In this exercise I search 11 point defects in crystals that contain tin for a maximum gap near the Fermi level of 4.17 eV, within 0.10 eV, calculating one candidate at a time with r2SCAN in VASP 6.6.1. From earlier calculations I already know the distance to the site's neighbours of every candidate:

| candidate | crystal structure | defect | mean distance to neighbours (Å) |
|---|---|---|---|
| BaSnP2O8 | C2/m | 25% Si | 1.6188 |
| GeSnBi4Se8 | – | 12.5% Pb, sheet | 3.0556 |
| Hf2GeSnO6 | – | Nb-doped, sheet, cell of 30 atoms | 2.0562 |
| Si7Ge4Sn | Cm | In-doped, cell of 36 atoms | 2.5335 |
| ZrSiGeSnO8 | Pm | 12.5% N | 2.0009 |
| SiGeSn2O8 | Immm | P-doped, cell of 24 atoms | 2.3043 |
| KSn2Cl5 | I4/mcm | Cs-doped, cell of 32 atoms | 3.5356 |
| ZnSnO3 | R3c | In-doped, cell of 40 atoms | 2.0992 |
| GeSn2Te2Se | P3m1 | S-doped, cell of 24 atoms | 3.1100 |
| SrAlSnH | P3m1 | Si-doped, cell of 36 atoms | 2.5001 |
| Si5Ge2SnC4 | R3 | Sb-doped, cell of 24 atoms | 2.5029 |

I choose the candidates using a trend from earlier results: among point defects in crystals that contain tin, the maximum gap near the Fermi level is mostly smaller where the distance to the site's neighbours is larger.

Starting with Sb-doped Si5Ge2SnC4, I find 0.39 eV. This is too low, so I take a crystal with a smaller distance to the site's neighbours next: BaSnP2O8 with 25% Si, whose distance to the site's neighbours is 1.6188 Å. It gives 4.19 eV. This is the crystal I was after, which ends the search.